Calculations with PBE in SIESTA 5.4.2 are made one candidate at a time to find which of 12 films that contain indium has an ionisation energy of 5.37 eV, within 0.07 eV. All structures were relaxed with PBEsol before these calculations. Earlier calculations give the following values of band gap for the candidates.

\begin{tabular}{lrrr}
\hline
candidate & crystal structure & film & band gap (eV) \\
\hline
Sc2InN3(100) & C2/m & 6.8 Å & 0.710 \\
YAlInN3(11-20) & P3m1 & 9.7 Å & 0.534 \\
Sc5InN6(100) & C2/m & 9.5 Å & 0.563 \\
In2AsP(11-20) & P3m1 & 4.2 Å & 1.940 \\
Al3In2As4P(010) & Imm2 & 4.1 Å & 1.707 \\
GaInAs2(010) & Cm & 4.1 Å & 1.657 \\
In3Sb2As(11-20) & P3m1 & 6.8 Å & 0.292 \\
InBP2(11-20) & R3m & 3.6 Å & 1.211 \\
AlInAs2(11-20) & R3m & 4.2 Å & 1.810 \\
AlIn4As2P3(11-20) & R3m & 4.2 Å & 1.858 \\
YSc2InN4(100) & I-4m2 & 9.3 Å & 1.029 \\
InAuSe2(11-20) & R3m & 6.5 Å & 0.358 \\
\hline
\end{tabular}

Earlier results for films that contain indium show that a larger band gap mostly comes with a higher ionisation energy. This trend guides the choice of candidates.

The calculation for YAlInN3(11-20), chosen first, gives an ionisation energy of 3.52 eV. Too low. Moving to a larger band gap, the next candidate is In2AsP(11-20) (1.940 eV), with a result of 5.35 eV. The result agrees with the target of 5.37 eV within the tolerance. The search ends with this crystal.